A target density among crystals that contain arsenic

The goal is to find, among 13 crystals that contain arsenic, one with a density of 4.71 g/cm³ to within 0.08 g/cm³. We compute the density candidate by candidate, using SevenNet-0+D3(BJ) in SevenNet.

The table gives the mean atomic mass for all the candidates, known beforehand.

```
candidate	structure	mean atomic mass (u)
AlIn2SbAs2	Imm2	88.0
AlGa2As3	Imm2	65.2
Na3As	Fm-3m	36.0
Ga8As3P5	Pm	58.6
GaIn6As6P	Imm2	88.5
GaAs	wurtzite	72.3
In3As2P	I-4m2	87.5
AlInAs2	P-4m2	72.9
MgGeAs2	I-42d	61.7
In5Sb4As	Imm2	113.6
Al5Sb4As	Imm2	69.7
Al5As4P	R3m	46.6
Ga5Sb4As	Imm2	91.1
```

Because earlier results for crystals that contain arsenic show a higher mean atomic mass mostly paired with a higher density, the mean atomic mass guides which candidate to try.

1. The search opens with GaAs, with a density of 5.24 g/cm³.
2. That is too high, so a crystal with a lower mean atomic mass comes next: MgGeAs2, with a mean atomic mass of 61.7 u. It gives 4.19 g/cm³.
3. If the change between the last two results were linear, the target would sit at a mean atomic mass of about 66.9 u. Among those left, AlGa2As3 is closest at 65.2 u. It gives 4.74 g/cm³.

Here we have it: this crystal is the one we wanted.